At which uniaxial strain along x does ZnGeAs2 (chalcopyrite) have a pressure of 1.11 GPa, within 0.08 GPa? We answer this question with PBEsol calculations in the unnamed plane-wave code. Only the settings -3, -2.25, -1.5 and -0.75 % are open to us for calculations.

We begin with a run at -0.75 %, which gives 0.53 GPa.

The current value is too low, and stretching a crystal lowers the pressure in it. The next setting is therefore -1.5 %. It returns 1.07 GPa.

This lies within the tolerance of the target, so the search ends after two runs.